**Target defect formation energy in indium vacancies in crystals that contain phosphorus**

The task is to find, among 9 indium vacancies in crystals that contain phosphorus, one with a defect formation energy of 3.97 eV, within 0.10 eV. Candidates are calculated one by one with PET-OMAD-S in UPET 0.3.1.

The outward shift of the neighbours of every candidate has been calculated before. These values appear in the table.

| candidate | crystal structure | defect | mean outward shift of neighbours (Å) |
|---|---|---|---|
| In4As3P | Cmm2 | In vacancy (site 4 of 4), cell of 31 atoms | -0.4 |
| InBP2 | R3m | In vacancy, cell of 27 atoms | -0.5 |
| In3AsP2 | P3m1 | In vacancy (site 4 of 6), cell of 35 atoms | -0.2 |
| InP | I-4m2 | In vacancy, +2% biaxial strain in the (001) plane, cell of 31 atoms | -0.2 |
| Ga3In4AsP6 | Cm | In vacancy (site 2 of 4), cell of 27 atoms | -0.2 |
| AlIn5P6 | Cm | In vacancy (site 2 of 5), cell of 23 atoms | -0.1 |
| Ga2In2As3P | P3m1 | In vacancy (next to 4 As), cell of 31 atoms | -0.4 |
| In2SbP | P3m1 | In vacancy (next to 1 P and 3 Sb), cell of 35 atoms | -0.5 |
| GaIn2AsP2 | P3m1 | In vacancy (next to 3 As and 1 P), cell of 23 atoms | -0.3 |

For indium vacancies in crystals that contain phosphorus, outward shift of the neighbours and defect formation energy mostly rise together in earlier results. A larger outward shift of the neighbours thus points to a higher defect formation energy. This rule is limited to indium vacancies in crystals that contain phosphorus.

First comes the In vacancy in InBP2. The calculated defect formation energy is -0.32 eV.

Below target. We move to a larger outward shift of the neighbours and calculate the In vacancy in AlIn5P6, at -0.1 Å. This gives 4.22 eV.

This is too high. The next candidate should have a smaller outward shift of the neighbours. The In vacancy in In3AsP2, at -0.2 Å, gives 3.92 eV.

The result matches the target within the tolerance. The search ends with this crystal after three runs.